# Searching among hydrogen interstitials in crystals that contain carbon for a chosen defect formation energy

The question is which of 16 hydrogen interstitials in crystals that contain carbon has a defect formation energy within 0.200 eV of 5.062 eV. Calculations with PBEsol in the unnamed code are made for one candidate after another.

The candidates are listed below together with their maximum shift of a host atom. Each value is taken from earlier calculations.

| candidate | crystal structure | defect | max. shift of a host atom (Å) |
|---|---|---|---|
| HfTa4C5 | C2/m | H interstitial, cell of 31 atoms | 0.12 |
| ZrTa2C3 | P-3m1 | H interstitial, cell of 25 atoms | 0.07 |
| TaW2Mo2C5 | P3m1 | H interstitial, cell of 41 atoms | 0.03 |
| ZrHfCN | R3m | H interstitial, cell of 29 atoms | 0.09 |
| Ti2CN | R-3m | H interstitial, cell of 29 atoms | 0.10 |
| Si3GeSnC3 | R3m | H interstitial, cell of 33 atoms | 0.30 |
| Hf2TiC3 | I4/mmm | H interstitial, cell of 31 atoms | 0.12 |
| C | P6_3/mmc | H interstitial, cell of 73 atoms | 0.35 |
| Nb2C | CdI2 type | H interstitial, −1% biaxial strain in the (0001) plane, cell of 28 atoms | 0.03 |
| Si3C | Imm2 | H interstitial, cell of 41 atoms | 0.05 |
| TaNbC2 | R-3m | H interstitial, cell of 29 atoms | 0.15 |
| TaNbCN | Pmm2 | H interstitial, cell of 33 atoms | 0.05 |
| GeSiC2 | P3m1 | H interstitial, cell of 37 atoms | 0.44 |
| TaNb2C3 | P2/m | H interstitial, cell of 25 atoms | 0.14 |
| Ti4TaC4 | I4/m | H interstitial, cell of 37 atoms | 0.05 |
| Hf2Ti4C3N3 | Cm | H interstitial, cell of 25 atoms | 0.09 |

The choice of candidates rests on earlier results for hydrogen interstitials in crystals that contain carbon. In these, the defect formation energy is mostly higher where the maximum shift of a host atom is larger.

1. Beginning with the H interstitial in TaNb2C3, the calculated defect formation energy is 1.676 eV.
2. Being below the target, this calls for a candidate with a larger maximum shift of a host atom. The H interstitial in C, at 0.35 Å, gives 5.174 eV.

This crystal is therefore the one that was sought.